## Picking one of the crystals that contain oxygen by its mean nearest-neighbour distance

Here the question is which crystal among 11 crystals that contain oxygen reaches a mean nearest-neighbour distance of 2.1403 Å, within 0.0100 Å. We calculate the mean nearest-neighbour distance candidate by candidate with PET-OMat-S+D3(BJ) in UPET.

The mean atomic mass of every candidate is known in advance and is given in the following table.

\begin{tabular}{lrr}
\hline
candidate & structure & mean atomic mass (u) \\
\hline
SiSn3O8 & R-3 & 43 \\
Li2NbAsO6 & R3 & 28 \\
Cd2SO & P3m1 & 68 \\
Yb2Ti2O7 & Fd-3m & 50 \\
Sr6GeO8 & Fm-3m & 48 \\
AgBiO2 & P6\_3/mmc & 87 \\
Ba2HfTiO6 & Fm-3m & 60 \\
Zr3HfO8 & Pmm2 & 48 \\
TiO2 & rutile & 27 \\
SrZrO3 & R3m & 45 \\
TiHgBi2O6 & P4mm & 76 \\
\hline
\end{tabular}

Among crystals that contain oxygen, earlier results show that the mean nearest-neighbour distance is mostly larger when the mean atomic mass is higher, which gives us a sensible order in which to test the candidates.

As a first candidate we take Li2NbAsO6, which gives 1.9106 Å.

Since we are below the target, the next candidate should have a higher mean atomic mass. We choose Yb2Ti2O7, whose mean atomic mass is 50 u, and get 2.0118 Å.

A straight line through the last two results puts the target at a mean atomic mass of about 78 u. Of the candidates left, TiHgBi2O6 is closest, at 76 u. It gives 2.0059 Å.

The rule of thumb fails for TiHgBi2O6, whose result lies further from the target than before. The mean atomic mass alone does not settle the matter, and we carry on. Since we are below the target, the next candidate should have a higher mean atomic mass. We choose AgBiO2, whose mean atomic mass is 87 u, and get 2.1408 Å.

That makes this crystal the one sought, and no further candidates need to be checked.